The aim was to find the pressure for which the volume per atom of MgTe (zinc blende) equals 31.01 Å³ within 0.30 Å³. All runs used PBEsol in the unnamed plane-wave code. Calculations are available only at the following settings: -2, -1, 0, 0.9, 2.1, 4.5, 9, 15, 22.5 and 30 GPa.

The search started at 0 GPa with a result of 33.38 Å³. Because pressure lowers the volume per atom, a value that is too high indicates on which side the target lies. The next run was therefore made at 4.5 GPa and yielded 30.17 Å³. The runs at 0 GPa and 4.5 GPa enclose the target, and the next run, at 2.1 GPa, gives 31.67 Å³. Neither 2.1 GPa nor 4.5 GPa, although adjacent and bracketing the target of 31.01 Å³, yields a result within the tolerance. The closest is obtained with 2.1 GPa, at 31.67 Å³. A linear estimate between the two results gives about 3.16 GPa for the point at which the target would be met.